**AlAs (zinc blende): ionisation energy as controlled by thickness of a film with (110) faces**

The question addressed here is what thickness of a film with (110) faces gives AlAs (zinc blende) an ionisation energy of 5.46 eV, to within 0.02 eV. Each step is a calculation with TPSS, carried out in VASP 6.6.1. The available settings are limited to 4, 8, 12.1 and 16.1 Å.

A first calculation at 4 Å returns 5.72 eV. The first run used a setting at one end of the available range, and its value was too high. Only settings on one side therefore remain, and the next is 12.1 Å, which gives 5.41 eV. The target lies between the results at 4 Å and 12.1 Å, so 8 Å, between the two, is tried next. It gives 5.46 eV. That lies close enough to 5.46 eV, and the search stops after three runs.